The aim is the pressure giving Ni6Cu2PdSn3 (P-3m1) a lattice parameter c of 10.2676 Å, within 0.0060 Å, found by PBEsol calculations in the unnamed plane-wave code. The computed data cover only the settings 0, 1.5, 3, 4.5 and 6 GPa.

At 0 GPa the result is 10.3147 Å. With the current value too high, the search moves to 3 GPa, because pressure usually shortens the lattice parameters. This setting gives 10.2565 Å. With the target bracketed by 0 GPa and 3 GPa, a run at 1.5 GPa yields 10.2849 Å. The target of 10.2676 Å lies between the results for the adjacent settings 1.5 GPa and 3 GPa, neither of which is within the tolerance. The search therefore ends without a match. The nearest result, 10.2565 Å, belongs to 3 GPa, and linear interpolation places the target at about 2.4 GPa.